Which pressure gives HgCdSe2 (P3m1) a maximum zone-centre phonon frequency without LO shift of 192 cm⁻¹, to within 1 cm⁻¹? Calculations with rev-vdW-DF2 in CP2K 2026.2 are used to find out. Consider only 0, 1, 2, 3 and 4 GPa, since runs at any other setting are not possible here.

The first run, at 0 GPa, gives 174 cm⁻¹. At the outermost setting the value is too low. The remaining candidates all lie on one side, and the next is 2 GPa. This run gives 186 cm⁻¹. Drawing a straight line through the last two results puts the target near 3.0 GPa. The closest setting available is 3 GPa. It gives 192 cm⁻¹. The tolerance is satisfied, and the search is complete.

The complete sequence of runs is summarized below.

| pressure (GPa) | max. phonon at Γ, no LO shift (cm⁻¹) |
|---|---|
| 0 | 174 |
| 2 | 186 |
| 3 | 192 |